In this example we want to find the biaxial strain in the (001) plane at which the band gap of ZnS (zinc blende) comes to 3.178 eV, within 0.030 eV. We answer this with calculations using HSE06@PBE in GPAW 26.7.0. The geometry of each crystal was taken from a previous relaxation, which used PBEsol as its method. Only -1.5, 0, +1.5 and +3 % are available as settings for the runs, and any answer must be chosen from among them.

At 0 %, the starting point of the search, the result is 3.395 eV.

So far the result is too high. With only one point we do not know which way the setting should move, so a second run at +1.5 % follows, giving 3.255 eV.

If we draw a straight line through the two most recent results, it meets the target near +2.3 %. We therefore run at +3 %, the closest available setting, and get 3.125 eV.

Since +1.5 % and +3 % are neighbours and the target 3.178 eV lies between their results, there is nothing left to try, and neither result is close enough. The best we can offer is +3 %, with 3.125 eV. A straight line through the two results reaches the target at roughly +2.4 %.